**TiN (rock salt): the biaxial strain in the (111) plane required for a given Fermi velocity**

It was to be found at which biaxial strain in the (111) plane the Fermi velocity of TiN (rock salt) comes to 6.74 ×10⁵ m/s, within 0.02 ×10⁵ m/s. For this, calculations were run with PBE in CP2K 2026.2. Only 0, +0.8, +1.6 and +2.4 % are available as settings for these runs.

The search was started at +0.8 %, where 6.85 ×10⁵ m/s was obtained. Too high a value was obtained, and one run does not show which way to go. A second run at +2.4 % gave 6.63 ×10⁵ m/s. A straight line through the last two results gives about +1.60 % for the target. The nearest available setting is +1.6 %, which gave 6.74 ×10⁵ m/s. This agrees with the target of 6.74 ×10⁵ m/s within the tolerance. In total, three runs were made.